Search over biaxial strain in the (001) plane for a target mean nearest-neighbour distance in SrRuO3 (I4/mcm)

Using PBE in VASP 6.6.1, the biaxial strain in the (001) plane is varied until the mean nearest-neighbour distance of SrRuO3 (I4/mcm) lies within 0.0008 Å of 2.1209 Å. The available settings were limited to -1, 0, +1 and +2 %.

The search begins at 0 %, with a result of 2.1158 Å. With the value too low, the choice of the next setting follows from the fact that stretching a crystal usually moves its atoms apart. It is +2 %, with a result of 2.1234 Å. From a linear estimate through the last two runs, the target lies near +1.3 %, so the next run is at +1 %, the closest setting available. It gives 2.1205 Å. With this value inside the tolerance, the search stops after three runs.